At which strain along [0001] under uniaxial stress does the minimum direct gap of Al3AsP2 (P3m1) come to 1.75 eV, within 0.01 eV? This is answered by PBE calculations carried out in the unnamed code. Only -1, -0.5, 0, +0.5 and +1 % are supported as settings for new runs.

Starting at 0 %, the result is 1.78 eV.

This is too high, and the direction is not yet known, so a second run is made at -0.5 %. It gives 1.75 eV. Since the target is reached within the tolerance, the search is complete.